One at a time, 11 crystals that contain magnesium are calculated with PBE+D4 in CP2K until one shows a minimum direct gap of 1.73 eV, within 0.10 eV. Before these calculations, the structures were relaxed with another method, PBE.

Already known for each candidate is the mean atomic mass, given in the following table.

| candidate | mean atomic mass (u) |
|---|---|
| MgZnCd6Hg2Te10 (Pm) | 122 |
| MgZn4S5 (R3m) | 45 |
| MgO (rock salt) | 20 |
| SrMgCl4 (P4/mmm) | 42 |
| BaMg2P2 (P-3m1) | 50 |
| MgZnSi2N4 (Pc) | 25 |
| MgZn2CdO4 (Amm2) | 41 |
| Ba4MgZnAs4 (I222) | 94 |
| MgZn3O4 (P-43m) | 36 |
| MgZn2CdO4 (Cm) | 41 |
| MgCd5Se3S3 (P3m1) | 77 |

For crystals that contain magnesium, earlier results indicate that the minimum direct gap is mostly smaller where the mean atomic mass is higher. The search uses this as a guide.

1. The search starts with Ba4MgZnAs4, which gives 0.72 eV.
2. Since the result is too low, the next candidate has a lower mean atomic mass. This is MgCd5Se3S3, at 77 u, and it gives 0.81 eV.
3. That is too low, so a crystal with a lower mean atomic mass comes next: BaMg2P2, whose mean atomic mass is 50 u. It gives 1.75 eV.

The crystal thus meets the target within the tolerance, and the search ended.